Selection from crystals that contain indium by band gap

Among 12 crystals that contain indium, a crystal with a band gap of 4.6 eV, within 0.2 eV, was sought. The band gap was calculated for one candidate at a time with HSE06 in VASP 6.6.1. Structural relaxation was carried out beforehand with PBEsol. Each candidate is listed below with its mean atomic mass, which was available before the search.

| candidate | structure | mean atomic mass (u) |
|---|---|---|
| Sc2GaInO6 | R-3 | 37 |
| GaInSb2 | Ima2 | 107 |
| Sc2InN3 | C2/m | 41 |
| In2CO | P-6m2 | 64 |
| AlInHgSe4 | I-4 | 94 |
| ScGa2InO6 | R3 | 40 |
| Al5InAs6 | P3m1 | 58 |
| GaIn3SbP3 | Pmm2 | 79 |
| Al2In4Sb3As3 | P3m1 | 92 |
| ScInAu2S4 | P222_1 | 85 |
| InSb | Cmcm | 118 |
| Ga2In4Sb2AsP3 | Cm | 84 |

Within crystals that contain indium, earlier results link a higher mean atomic mass to a smaller band gap in most cases. The candidates were chosen on this basis. Starting with Al2In4Sb3As3, the band gap comes out as 0.3 eV. Since the value falls short of the target, Sc2GaInO6 was taken next because of its lower mean atomic mass of 37 u. The result is 5.1 eV. The linear estimate from the last two results is a mean atomic mass of about 43 u. The closest remaining candidate is Sc2InN3, with 41 u, and it yields 2.7 eV. The value lies below the target. ScGa2InO6, whose mean atomic mass is lower at 40 u, was calculated next and gives 4.5 eV. The result matches the target of 4.6 eV within the tolerance, so this is the crystal sought.